### Candidate search for a specified effective hole mass among crystals of space group Pmm2 that contain oxygen

Calculations with r2SCAN in VASP 6.6.1 were run on one candidate at a time to find which of 13 crystals of space group Pmm2 that contain oxygen had an effective hole mass of 2.6 mₑ, within 0.1 mₑ. The following values of minimum direct gap, one per candidate, came from earlier calculations.

| candidate | minimum direct gap (eV) |
|---|---|
| LiTi2AlO6 | 3.412 |
| ZnCdSnO3 | 1.040 |
| Zr2SnPbO6 | 2.017 |
| NbAlPb2O6 | 1.940 |
| TaAlPb2O6 | 1.889 |
| RbYTeO | 0.529 |
| Zr3TiO8 | 3.181 |
| ZrSn2Pb3O9 | 2.754 |
| KLuZr2O6 | 4.489 |
| TaNbO5 | 3.005 |
| HfPbBi2O6 | 1.452 |
| Mg3Zn2Cd3O8 | 1.637 |
| TiPbBi2O6 | 1.993 |

The choice was guided by earlier results for crystals of space group Pmm2 that contain oxygen: in most of them, a larger minimum direct gap came with a larger effective hole mass.

For the first candidate, ZrSn2Pb3O9, the calculated effective hole mass was 0.8 mₑ. To bring the value up toward the target, KLuZr2O6 was taken next for its larger minimum direct gap of 4.489 eV. The result was 2.6 mₑ. The tolerance was met with this crystal, and the search ended.